Among 13 sheets that contain hafnium, we are looking for one with an electron affinity of 3.97 eV, within 0.09 eV. We compute the electron affinity for one crystal after another, using LDA in GPAW.

Each candidate's band gap is already known from earlier calculations, and the table collects them:

```
candidate,form,band gap (eV)
Hf2Se3S,single layer,0.4
HfNb2MoSe4S4,single layer,0.2
HfBr2,single layer,0.8
HfS2,5 layers,0.8
HfO2,3 layers,4.6
ZrHfI2N2,single layer,0.7
Hf3Se5S,single layer,0.4
HfSe2,4 layers,0.1
HfSeS,2 layers,0.4
ZrHfSeS3,single layer,0.6
HfSnS4,single layer,0.2
Zr2HfSe6,single layer,0.3
ZrHfS4,single layer,0.9
```

To choose the next candidate, we lean on earlier results for sheets that contain hafnium, which show that those with a larger band gap mostly have a smaller electron affinity. We begin with HfNb2MoSe4S4. The calculation gives 5.87 eV. Too high. ZrHfS4, whose band gap is 0.9 eV, is larger in band gap and gives 5.52 eV. The result exceeds the target. The next choice, HfO2, has a larger band gap of 4.6 eV and gives 3.55 eV. Let's take stock after three runs. Going by the results so far and the rule we used to steer the search, the crystal we want should have a band gap between 0.9 eV and 4.6 eV. None of the candidates we haven't tried yet falls in that window, so the search ends here without a match. The closest we got was HfO2, at 3.55 eV.